The aim is a mean nearest-neighbour distance of 2.3652 Å for HgO (rock salt), within 0.0040 Å. The pressure required is searched for with AM05 in Quantum ESPRESSO. No settings other than 0, 4, 8, 12 and 16 GPa were considered in the runs.

A first run at 0 GPa gives 2.4274 Å. It is known that pressure usually brings the atoms closer together. As the current value is too high, 8 GPa is run next and gives 2.3838 Å.

A linear estimate from the last two runs places the target at about 11.4 GPa, so the nearest available setting, 12 GPa, is used. It gives 2.3660 Å. The target of 2.3652 Å is met within the tolerance, and the search is stopped.